### Finding the strain along [11-20] under uniaxial stress that gives Ca3P2 (P-3m1) the wanted transverse strain

I want to find the strain along [11-20] under uniaxial stress at which the transverse strain of Ca3P2 (P-3m1) reaches 1.29 %, within 0.10 %, using LDA calculations in SIESTA. The settings open to me are -2, -1, +1 and +2 %, and nothing else.

I started at +1 % and got -0.44 %.
The current value is too low, and a crystal that is stretched in one direction usually shrinks across it. That points me to -2 %, which came out at 1.28 %.
That matches 1.29 % within tolerance. Done.